For NiW (P4/mmm), find the biaxial strain in the (001) plane that gives a strain normal to the plane of -1.8 %, within 0.2 %. Method PBEsol, program VASP. The settings are limited to -1.6, -0.8, +0.8 and +1.6 %.

Beginning at +0.8 %: -0.9 %.

The value is too high. Since a crystal that is stretched in a plane usually gets thinner across it, the next setting is +1.6 %, which gives -1.7 %. The target of -1.8 % is met within tolerance, so the search stops here.